I look for the share of Si replaced by Ge that gives Si (diamond) a transverse speed of sound of 3.868 km/s, within 0.090 km/s. Method: PBEsol, run in GPAW 26.7.0. My choice is limited to 0, 25, 50 and 75 %.

First run, at 75 %: 3.379 km/s.

I started at one end of the available settings and the value was too low. Every remaining setting lies on one side. With 50 % the value is 3.805 km/s.

That meets the target of 3.868 km/s, and I end the search.